We looked for the biaxial strain in the (100) plane that brings the maximum atomic spin moment of CrPtS4 (P2/m) to 2.549 μB (tolerance 0.005 μB), calculating with rVV10 in VASP 6.6.1. We can carry out calculations at 0, +1, +2 and +3 %, and at no other settings.

At +3 % the result is 2.646 μB. Starting from an extreme setting gave a value above the target. That leaves only the settings on one side, and +2 % comes next, at 2.614 μB. A straight line through the last two runs reaches the target at about 0.0 %. The nearest available setting is 0 %, which gives 2.548 μB. This meets the target: 0 % gives 2.548 μB, after three runs in all.